This search looks for the biaxial strain in the (001) plane that brings the mean nearest-neighbour distance of Si3GeSn2N8 (Pm) to 1.7885 Å, to within 0.0007 Å, using PBEsol calculations in VASP 6.6.1. Runs are available only at the following settings: -3, -2, -1 and 0 %.

Starting at 0 %, the run returns 1.7906 Å.

The result is too high, and because stretching a crystal usually moves its atoms apart, the search moves to -2 %. This run gives 1.7841 Å.

The last two runs define a straight line that meets the target at about -0.6 %. The nearest possible setting, -1 %, yields 1.7873 Å.

Between -1 % and 0 % the result passes the target of 1.7885 Å, but both values stay outside the tolerance and no further setting is available. The best result is 1.7873 Å, at -1 %. A straight line through the two results reaches the target at about -0.6 %.

The following table records every run in the sequence in which it was carried out.

```
strain (%)  mean nearest-neighbour distance (Å)
0                                        1.7906
-2                                       1.7841
-1                                       1.7873
```